The question for YSb (rock salt) is at which volume per atom its pressure reaches −5.1 GPa, within 0.4 GPa. We are answering it with LDA calculations in VASP. For now, the set of settings we can run is limited to 27.826, 28.462, 28.628, 28.906, 29.647, 30.388 and 32.612 Å³.

First up is the run at 28.462 Å³, which gives −1.3 GPa. So far the result is too high. Since a smaller volume means a higher pressure, we moved to 29.647 Å³ next, and that gave −3.7 GPa.

A straight line through the last two runs reaches the target at about 30.34 Å³. The nearest setting we can use is 30.388 Å³, which gives −5.0 GPa. That result falls inside the tolerance, which completes the search.